Let us ask at what share of I replaced by H the longitudinal speed of sound of KI (rock salt) equals 2.8 km/s, allowing a tolerance of 0.1 km/s. The answer comes from calculations with PET-OMAD-S, made in UPET. We are restricted to the settings 0, 25, 75 and 100 %, since these are the only ones for which calculations can be run.

At 100 %, the starting point, the result is 4.3 km/s. The first run used a setting at one end of the available range, and its value came out too high. Only the settings on one side of it therefore remain, and the next is 25 %, which gives 2.8 km/s. The result meets the target of 2.8 km/s within the tolerance, which ends the search after two runs.